Choosing one of the crystals of four elements by its density

Among 10 crystals of four elements, I searched for the one whose density is 9.7 g/cm³, with a tolerance of 0.2 g/cm³. I calculated the density for each candidate in turn using PBE in VASP. The table below lists the mean atomic mass of each candidate, which was already known.

| candidate | structure | mean atomic mass (u) |
|---|---|---|
| CsNb2BiO7 | P4/mmm | 58 |
| Sc2AlInN4 | P-4m2 | 36 |
| MgZn2SnO4 | C2/m | 42 |
| Ta5NbHgSn | Pmm2 | 165 |
| Ti2CoNiSi2 | P2_1/m | 45 |
| ScNi2RuO6 | R3 | 36 |
| LiLaTiO4 | P4/nmm | 37 |
| TiAl4Co2Mo | Pmm2 | 46 |
| LiMn2CuO4 | P-1 | 31 |
| NbIr2WO8 | Pmmm | 66 |

Earlier results for crystals of four elements show that those with a higher mean atomic mass mostly have a higher density. I used this to guide my choice.

1. My first calculation was for TiAl4Co2Mo, with a result of 5.4 g/cm³.
2. The value was too low. I therefore picked NbIr2WO8, with a higher mean atomic mass of 66 u, and got 9.6 g/cm³.

That meets the target of 9.7 g/cm³ within the tolerance, so this is the crystal I wanted, found after two runs.